Among 12 crystals that contain indium, a crystal with a maximum zone-centre phonon frequency without LO shift of 151 cm⁻¹ ± 20 cm⁻¹ is sought. Candidates are calculated one after another using UPET at the PET-OMat-S+D3(BJ) level. Known values of the mean atomic mass for all candidates are given in the following table.

```
candidate    structure  mean atomic mass (u)
NbInC2          P6_3mc                    58
GaIn4P5             Cm                    68
GaInS2          P6_3mc                    62
Ga2InSe3            Cm                    82
GaInS2           P-3m1                    62
In2BiSbTe6          Cm                   133
Ga5InBi3As3       P3m1                   110
Sc2Ga3InN6        P3m1                    41
In2SbI          P6_3mc                   120
Sc2Al3InN6        P31m                    31
Sc4InN5           C2/m                    36
LiInS2           I-42d                    46
```

In earlier results for crystals that contain indium, the mean atomic mass and the maximum zone-centre phonon frequency without LO shift mostly move in opposite directions: a higher mean atomic mass goes with a lower maximum zone-centre phonon frequency without LO shift. This trend is used in selecting the next candidate.

1. Starting with GaIn4P5, a value of 356 cm⁻¹ was obtained.
2. Since the value was above the target, Ga2InSe3 was tried next, with a higher mean atomic mass of 82 u. The result was 286 cm⁻¹.
3. A straight line through the last two results put the target at a mean atomic mass of about 109 u. Of the remaining candidates, Ga5InBi3As3 came nearest (110 u) and gave 241 cm⁻¹.
4. To bring the value down, the search moved to a higher mean atomic mass: In2SbI, with 120 u, gave 176 cm⁻¹.
5. Joining the last two results by a straight line, the target corresponds to a mean atomic mass of approximately 124 u. The calculation for In2BiSbTe6, the nearest remaining candidate at 133 u, gave 153 cm⁻¹.

This is within the tolerance of the target, so this crystal is the one sought, and the search was ended after five runs.